**Choice of the strain along [1-100] under uniaxial stress for a wanted transverse strain in WMoSeS3 (P3m1)**

The task is set for WMoSeS3 (P3m1). At which strain along [1-100] under uniaxial stress does its transverse strain come to 0.548 %, within 0.050 %? Calculations with PBE+D3(BJ) in VASP are used to answer this. The runs are limited to -3, -1.5, +1.5 and +3 %.

The search is started at −1.5 %. The result is 0.263 %. −3 % is chosen next. The reason is that the current value is too low and a crystal that is stretched in one direction usually shrinks across it. The run at −3 % gives 0.541 %. With this, the tolerance is met after two runs. No further runs are made.